A crystal with the target minimum direct gap among crystals that contain cadmium

Which of these 13 crystals that contain cadmium has a minimum direct gap of 1.48 eV, within 0.10 eV? I answered this with RPBE calculations in SIESTA 5.4.2, one candidate after another. The crystal structures were relaxed beforehand with PBEsol, not with the method used here.

The candidates and their mean atomic masses, which are already known:

```
candidate,structure,mean atomic mass (u)
CdSi2SnO7,C2,36
Zn4Cd4Te7Se,P3m1,105
ZnCdHgTe3,Imm2,127
CdSi2PbO7,C2,44
MgZn3CdS5,R3m,49
MgCdGeSnO6,R3,42
Mg4Cd4Te7Se,P3m1,95
MgCd3O4,P3m1,53
CdSi2GeO7,C2,32
MgCd3Hg3Te7,R3m,133
Cd4Hg4Te7Se,P3m1,139
CdCO3,R-3c,34
Cd5HgS6,P3m1,80
```

Among crystals that contain cadmium, a higher mean atomic mass has mostly gone with a smaller minimum direct gap in earlier results, so I let that guide which candidate to try.

I start with Cd5HgS6, which gives 1.11 eV. To bring the value up I go to a lower mean atomic mass: MgCd3O4 at 53 u gives 0.32 eV. Against the rule of thumb, MgCd3O4 takes the value further from the target. So the mean atomic mass is not the only factor, and the search continues. To bring the value up I go to a lower mean atomic mass: CdSi2GeO7 at 32 u gives 3.35 eV. Going by a straight line through the last two results, the target lies near a mean atomic mass of 45 u. The closest remaining candidate is CdSi2PbO7, at 44 u, which gives 1.55 eV. The result is close enough to 1.48 eV, which makes this the crystal I was after.